Which of the crystals of space group Pmm2 that contain selenium has the wanted density

Among 10 crystals of space group Pmm2 that contain selenium, we look for one that reaches a density of 8.7 g/cm³, within 0.2 g/cm³, calculating each candidate with PBE+D3(BJ) in VASP.

We start from the mean atomic mass of each candidate, which the table gives:

| candidate | mean atomic mass (u) |
|---|---|
| Mo2TeSe3 | 93 |
| GaAgSeO | 68 |
| Hf2ReWSe8 | 113 |
| AlAgSeO | 57 |
| ReW3Te2Se6 | 122 |
| Zr3TiSe8 | 79 |
| NaAlSeO | 36 |
| InAgSeO | 79 |
| TiW3Te2Se6 | 111 |
| Re3SnSe4S4 | 93 |

Among crystals of space group Pmm2 that contain selenium, a higher mean atomic mass mostly goes with a higher density, as earlier results show. The search uses this to choose its candidates.

Starting with Mo2TeSe3, we find a density of 7.4 g/cm³. A higher mean atomic mass should raise the value, so we try TiW3Te2Se6 (111 u) and find 8.6 g/cm³. The crystal thus fulfils the condition, and the search ends after two runs.